At which biaxial strain in the (0001) plane does the volume per atom of NaNbO3 (R3m) reach 12.54 Å³, within 0.02 Å³? This was determined with r2SCAN calculations in VASP. At 0, +0.8, +1.6 and +2.4 %, and at no other setting, runs could be performed.

A value of 12.44 Å³ is obtained in the first run, at 0 %.

Because stretching a crystal usually gives it more volume, a result that is too low points to +0.8 % as the next setting. That run gives 12.55 Å³.

The result meets the target of 12.54 Å³ within the tolerance, which ends the search.